## Picking a crystal with a set shear modulus from crystals that contain tin

Which of these 10 crystals that contain tin has a shear modulus of 130.10 GPa, give or take 4.00 GPa? One candidate at a time, PET-MAD-S 1.6 calculations in UPET answer that.

The table below lists the mean nearest-neighbour distance of each candidate, as known from earlier calculations.

| candidate | mean nearest-neighbour distance (Å) |
|---|---|
| Si7Ge4Sn (Cm) | 2.3904 |
| Si4SnC5 (I-4) | 1.9177 |
| Ga2SnPbAs2P2 (Cm) | 2.5448 |
| CaLa3Sn2 (P-3m1) | 3.3148 |
| PtSnSe4 (Imma) | 2.5577 |
| Si2GeSn2 (R3m) | 2.5380 |
| Ge2SnC3 (Cc) | 2.0077 |
| Si4GeSn3C8 (R3m) | 1.9390 |
| SiGeSn2 (R3m) | 2.5957 |
| SiSn7 (P-43m) | 2.7223 |

To pick the next candidate, it helps that earlier results for crystals that contain tin show the shear modulus mostly falling as the mean nearest-neighbour distance rises: a larger mean nearest-neighbour distance tends to mean a lower shear modulus.

A first run on SiSn7 yields 20.10 GPa.

Too low. Moving to a smaller mean nearest-neighbour distance, the next candidate is Si4GeSn3C8 at 1.9390 Å, giving 131.85 GPa.

This crystal matches 130.10 GPa within tolerance, which ends the search.